Tuning the lattice parameter a of PtTeSe (single layer) by share of Se replaced by S

For PtTeSe (single layer), we look for the share of Se replaced by S that gives a lattice parameter a of 3.8244 Å within 0.0040 Å. The lattice parameter a is calculated with r2SCAN, using GPAW. The available settings are 0, 25, 50, 75 and 100 %. Values between them cannot be run.

We start at 0 %. The result is 3.8432 Å. The result of the first run, made at the edge of the range of settings, was above the target. This leaves settings on one side only. Of these, 50 % is run next, with the result 3.8042 Å. A straight line through the last two runs reaches the target at about 24 %. The nearest available setting is 25 %, and it gives 3.8233 Å. This lies within the tolerance around the target, and the search is complete after three runs.